Which crystal fits? A target minimum optical phonon frequency among crystals of space group R3m

The task is to find a crystal among 15 crystals of space group R3m whose minimum optical phonon frequency is 32 cm⁻¹. A deviation of 6 cm⁻¹ is allowed. We calculate one candidate after another with PET-OMat-S+D3(BJ) in UPET. Earlier calculations give the volume per atom of every candidate. These values are listed below.

| candidate | volume per atom (Å³) |
|---|---|
| YScN2 | 16.12 |
| Sc4CdAs4S | 27.21 |
| GaAlAs2 | 22.86 |
| In4AsP2N | 23.68 |
| Cd4HgS5 | 25.34 |
| Mg2PI | 28.94 |
| Rb4CdAsP | 40.71 |
| Bi2Sb2Se3S3 | 26.11 |
| ScSb3Te2Se4 | 27.42 |
| ZnSiN2 | 10.49 |
| Y2Ni2SiTe | 19.30 |
| WS2 | 17.63 |
| Zn2NCl | 16.58 |
| AlIn4Sb3As2 | 31.23 |
| BaTiO3 | 13.15 |

Earlier results for crystals of space group R3m show a trend. Those with a larger volume per atom mostly have a lower minimum optical phonon frequency. We use this to choose the next candidate.

1. The first candidate is YScN2. Its minimum optical phonon frequency comes out as 115 cm⁻¹.
2. The last result is too high. We therefore try In4AsP2N, whose volume per atom of 23.68 Å³ is larger. This gives 33 cm⁻¹.

This is the crystal we were looking for. The search stops here.